I tried to identify which of 17 crystals of space group I-4m2 has a minimum direct gap matching 0.533 eV within 0.100 eV. For this I ran LDA calculations in VASP, one candidate at a time. I started from the known mean atomic mass of the candidates, listed below.

<table>
<tr><th>candidate</th><th>mean atomic mass (u)</th></tr>
<tr><td>Mg2CdHg2Te5</td><td>120</td></tr>
<tr><td>HfTiGe2O8</td><td>42</td></tr>
<tr><td>Si2Ge</td><td>43</td></tr>
<tr><td>Al3Sb2As</td><td>67</td></tr>
<tr><td>AlIn6P7</td><td>67</td></tr>
<tr><td>LuScNb2O8</td><td>44</td></tr>
<tr><td>Zn3Te2Se</td><td>88</td></tr>
<tr><td>TaNbAl2O8</td><td>38</td></tr>
<tr><td>YTaSi2O8</td><td>38</td></tr>
<tr><td>TaAlSi2O8</td><td>33</td></tr>
<tr><td>MgZn4S5</td><td>45</td></tr>
<tr><td>Al3AsP2</td><td>36</td></tr>
<tr><td>SiGeO4</td><td>27</td></tr>
<tr><td>TaNbIn2O8</td><td>53</td></tr>
<tr><td>ScTaO4</td><td>48</td></tr>
<tr><td>TaAlSiGeO8</td><td>36</td></tr>
<tr><td>Cd3SeS2</td><td>80</td></tr>
</table>

My choice was guided by a trend in earlier results for crystals of space group I-4m2: those with a higher mean atomic mass mostly have a smaller minimum direct gap.

I began the search with TaNbAl2O8 and obtained 3.495 eV.

Because the result was too high, I looked for a higher mean atomic mass and chose Zn3Te2Se at 88 u. I got 1.046 eV.

To bring the result down, I went to Mg2CdHg2Te5, which has a higher mean atomic mass (120 u). Its result was 0.516 eV.

This crystal is the one I was looking for, so the search ended there.